We seek the share of Al replaced by Sc at which the lattice parameter a of GaAlP2 (P-4m2) comes to 3.959 Å, within 0.004 Å. Each run is a calculation with PBEsol in SIESTA. Calculations can be run only at the settings 0, 25, 50, 75 and 100 %.

We begin at 75 %. The result is 3.947 Å. The first result is too low. A second run at 25 % is needed to see the trend, and it gives 3.907 Å. The last two runs define a straight line. It meets the target at roughly 90 %, so the next run is at 100 %. The value is 3.960 Å. The result falls within the tolerance around the target. The search is complete after three runs.